Finding the biaxial strain in the (001) plane at which HfTi2NbSi8 (Amm2) reaches the wanted mean nearest-neighbour distance

At what biaxial strain in the (001) plane does the mean nearest-neighbour distance of HfTi2NbSi8 (Amm2) come to 2.607 Å, within 0.004 Å? The runs below, done with SevenNet-l3i5 in SevenNet 0.13.0, answer this. Keep in mind that we can run it at 0, +1.5, +3 and +4.5 %, and at no other setting.

I started at 0 %, which gave 2.529 Å. The value so far is too low. Since stretching a crystal usually moves its atoms apart, the next setting belongs on the side that corrects this, so I tried +3 %, which gives 2.580 Å. The linear estimate from the two latest runs is about +4.6 %. At +4.5 %, the nearest setting available, the result was 2.604 Å. That meets the target within the tolerance, so there was no need to go further. In all, the search used three runs.

The runs described so far are listed below in the order they were made.

```json
[
  {"strain (%)": 0, "mean nearest-neighbour distance (Å)": 2.529},
  {"strain (%)": 3, "mean nearest-neighbour distance (Å)": 2.580},
  {"strain (%)": 4.5, "mean nearest-neighbour distance (Å)": 2.604}
]
```